### Share of Ti replaced by V as a control parameter for the density of states near the Fermi level of TiN (rock salt)

This section determines which share of Ti replaced by V brings the density of states near the Fermi level of TiN (rock salt) to 0.410 states/eV per atom within 0.020 states/eV per atom, using r2SCAN in VASP 6.6.1. Calculations are available only at 0, 50, 75 and 100 %.

The initial run is made at 50 % and gives 0.659 states/eV per atom.
The result lies above the target. To find out which way to move, a second run is made at 0 %, giving 0.408 states/eV per atom.
This meets the target 0.410 states/eV per atom within the tolerance, and no further run is needed.
By interpolation between the runs, the setting for exactly 0.410 states/eV per atom is about 0.4 %.